Share of Zn replaced by Hg required for a given band gap in ZnCd3S4 (Cm)

The aim is the share of Zn replaced by Hg giving ZnCd3S4 (Cm) a band gap of 1.02 eV, within 0.03 eV, found by LDA calculations in GPAW 26.7.0. Before these calculations, the structures were relaxed with r2SCAN. The computed data cover only the settings 0, 33.3, 66.7 and 100 %.

The first run, at 33.3 %, gives 0.82 eV. As the value is too low and the trend unknown, a second run at 0 % yields 1.00 eV. As this lies within the tolerance, no further runs are needed. The search took two runs.